Question: which of 9 sheets that contain selenium has an ionisation energy of 5.39 eV, within 0.03 eV? The ionisation energy is calculated for one candidate at a time, with SCAN in VASP. Structures used here were first relaxed at the PBE+D3(BJ) level.

Listed here: band gap for every candidate, taken from earlier calculations.

```
candidate          form  band gap (eV)
Sb4Te3Se3      2 layers            0.3
Bi2Te2Se       3 layers            0.4
As2Se3     single layer            1.0
Sb2Se3         2 layers            0.9
InSe       single layer            1.9
MoSe2          4 layers            1.0
BiSbTe2Se      2 layers            0.5
BiSbTeSe2  single layer            1.0
WTeSe          4 layers            0.7
```

Among sheets that contain selenium, a larger band gap mostly goes with a higher ionisation energy, according to earlier results. The choice follows this.

1. For WTeSe, taken first, the ionisation energy is 4.20 eV.
2. To bring the value up, InSe is chosen (band gap 1.9 eV, larger). Result: 6.25 eV.
3. Since the value is too high, a crystal with a smaller band gap is chosen next. This is As2Se3, with 1.0 eV, and it gives 5.37 eV.

It meets the target of 5.39 eV. This is the crystal sought.